# Finding the biaxial strain in the (100) plane that gives AgSbCl4 (C2/m) a chosen band gap

For AgSbCl4 (C2/m) we are looking for the biaxial strain in the (100) plane that gives a band gap of 1.508 eV, with a tolerance of 0.006 eV. The calculations use vdW-DF-cx in SIESTA 5.4.2. The settings we can run are 0, +1, +2 and +3 %, and those are the only ones available to us.

At +3 %, our first calculation comes out at 1.381 eV.
Since the first run sat at one end of the range and its value was already too low, there is only one direction left to go. So we move to +1 %, which gives 1.458 eV.
A straight line through the last two runs reaches the target at about -0.3 %. The nearest setting we can use is 0 %, and it gives 1.506 eV.
This is close enough to 1.508 eV, and we can stop after three runs.